Target: a volume per atom of 24.093 Å³ for CdPbAsCl (P3m1), within 0.200 Å³, set by pressure. Runs use rev-vdW-DF2 in VASP 6.6.1. The choice of setting is restricted to 0, 1.5, 3 and 4.5 GPa.

First run: 0 GPa, with 27.464 Å³. With the value too high and given that pressure lowers the volume per atom, the next run uses 1.5 GPa. It gives 26.062 Å³.

By a straight line through the last two results, the target lies at about 3.6 GPa. Run at the nearest setting, 3 GPa: 25.021 Å³. A straight line through the last two runs reaches the target at about 4.3 GPa. The nearest available setting, 4.5 GPa, gives 24.190 Å³. The result is within the tolerance, so the search stops here, after four runs.